# On locating a prescribed minimum direct gap among crystals that contain strontium

The aim is to identify, among 14 crystals that contain strontium, one with a minimum direct gap of 3.97 eV within 0.07 eV. The candidates are calculated one after the other with PBE+U in Quantum ESPRESSO 7.5. All calculations were performed on structures that had been relaxed with PBE beforehand. The candidates are listed below together with their mean atomic mass, which is already known.

```
candidate   structure  mean atomic mass (u)
Ba2SrTi3O9       P3m1                    43
Ba2SrHf3O9      P-3m1                    69
SrTi2PbO6        Pmm2                    49
BaSrZr2O6        Pmm2                    50
BaSrTi2O6      P4/mmm                    42
Sr2HfTiO6        I4/m                    50
Sr2CaHf2O7       I4mm                    57
SrCu2O2      I4_1/amd                    49
SrTi2PbO6      P4/mmm                    49
Sr2TiSnO6        I4/m                    44
SrCaTi2O6      P4/mmm                    32
Sr2CaTi2O7       I4mm                    35
BaSrTi2O6          Pm                    42
SrTi2PbO6       I-42m                    49
```

Earlier results for crystals that contain strontium show that those with a higher mean atomic mass mostly have a larger minimum direct gap. This is used to guide the choice of candidates. As the first candidate, BaSrTi2O6 (Pm) is taken. Its minimum direct gap comes out as 2.88 eV. To raise the result, a crystal with a higher mean atomic mass is required, and Sr2CaHf2O7, with 57 u, is selected. It gives 3.99 eV. This crystal meets the target of 3.97 eV within the tolerance and is thus the one that was sought. The search required two runs.